Crystals that contain scandium screened for a target density

Target: density of 2.672 g/cm³, within 0.200 g/cm³, among 12 crystals that contain scandium. Method PET-OMAD-S+D3(BJ), program UPET, one candidate per run. The mean atomic mass, already known, is listed for each candidate:

| candidate | structure | mean atomic mass (u) |
|---|---|---|
| ScB5N6 | P-62m | 15.3 |
| Sc2Al3Ga2N7 | Cm | 29.2 |
| YSc2Al3N6 | Amm2 | 28.7 |
| ScNiSb | half-Heusler | 75.1 |
| ScInBN3 | Cm | 35.4 |
| Sc4AlInN6 | C2/m | 33.8 |
| YSc4N5 | Immm | 33.9 |
| YScCl6 | R3 | 43.3 |
| Sc2AlGaS6 | R3 | 37.9 |
| YScInN3 | P3m1 | 48.5 |
| ScNbPb2O6 | Amm2 | 64.8 |
| YScAl2N4 | P-42m | 30.5 |

Among crystals that contain scandium, earlier results indicate that a higher mean atomic mass mostly goes with a higher density. The choice of candidates was guided by this. The first candidate is YScAl2N4. Its density comes out as 3.959 g/cm³. Above target, hence a candidate with a lower mean atomic mass: ScB5N6 (mean atomic mass 15.3 u) gives 2.747 g/cm³. This matches the target within the tolerance, and the search ends with this crystal.